The question is at which strain along [010] under uniaxial stress the density of Al6NiCu2Ru3 (Cmmm) reaches 6.985 g/cm³, within 0.009 g/cm³. We answer it with r2SCAN calculations in VASP 6.6.1. The available runs are at -3.6, -2.4, -1.2 and 0 % only.

At 0 % the result is 6.961 g/cm³. The current value is too low, and stretching a crystal usually lowers its density. So the next run uses -2.4 %. The result is 7.047 g/cm³. From the last two runs, a straight line gives about -0.7 %. Closest available is -1.2 %, which gives 7.004 g/cm³. So the search ends without a match. -1.2 % and 0 % are adjacent settings that bracket 6.985 g/cm³, but neither is close enough. Of the two, -1.2 % is closer, giving 7.004 g/cm³. A linear estimate puts the crossing at about -0.7 %.